## Matching a required ionisation energy within a set of films that contain sulfur

Among 12 films that contain sulfur, a crystal with an ionisation energy of 5.392 eV, within 0.050 eV, was sought. Candidates were calculated one after another using PBEsol in VASP. For each candidate, band gap was available from earlier calculations and is shown here.

| candidate | crystal structure | film | band gap (eV) |
|---|---|---|---|
| MgCd3Se3S(11-20) | R3m | 6.4 Å | 1.79 |
| YNbSN2(11-20) | P-6m2 | 5.5 Å | 1.09 |
| HfSnS4(010) | Pc | 18.9 Å | 0.51 |
| Zn3Hg2SeS4(11-20) | R3m | 4.0 Å | 2.06 |
| Ge3TeSeS(11-20) | P3m1 | 9.9 Å | 0.54 |
| KSbS2(001) | C2/c | 14.6 Å | 1.19 |
| Ge4SnTe2S3(11-20) | R3m | 6.0 Å | 0.49 |
| ScAgS2(11-20) | R3m | 5.5 Å | 1.50 |
| AgBiSCl2(100) | Cmcm | 6.0 Å | 1.81 |
| Mg3ZnS4(11-20) | R-3m | 7.3 Å | 1.67 |
| Zn5Te3S2(11-20) | R3m | 8.2 Å | 1.83 |
| BaSeS3(001) | P2_1/m | 13.6 Å | 1.02 |

Among films that contain sulfur, a larger band gap had mostly gone with a higher ionisation energy in earlier results, and the choice was guided by this.

1. For the first candidate, KSbS2(001), the calculated ionisation energy was 4.715 eV.
2. The result was below the target, so the next candidate had a larger band gap. This was Zn5Te3S2(11-20) (1.83 eV), which gave 5.430 eV.

With a result within the tolerance around the target of 5.392 eV, this crystal was taken as the match after two runs.